We look for the biaxial strain in the (001) plane at which V (bcc) has a density of 6.345 g/cm³, within 0.005 g/cm³. All runs use r2SCAN in the unnamed plane-wave code. At present, runs can be done only at -1, -0.5, 0, +0.5 and +1 %.

We start at 0 % and obtain 6.373 g/cm³. The value so far is too high. Since stretching a crystal usually lowers its density, the next run used +0.5 %, which gave 6.346 g/cm³. The target, 6.345 g/cm³, is met within tolerance. Search complete.